For Mg2SiGeO6 (Cc), the aim is to locate the share of Mg replaced by Zn at which the lattice parameter b equals 9.123 Å within 0.010 Å. The runs below were done with PBEsol in VASP. For this question the available runs cover 0, 25, 50 and 75 % only.

At 0 %, the starting point, the calculation yields 8.908 Å.
The opening run sat at the end of the available range and fell short of the target. Only one direction is left to try, so 50 % follows, with a result of 9.128 Å.
The value is close enough to the target of 9.123 Å, which ends the search after two runs.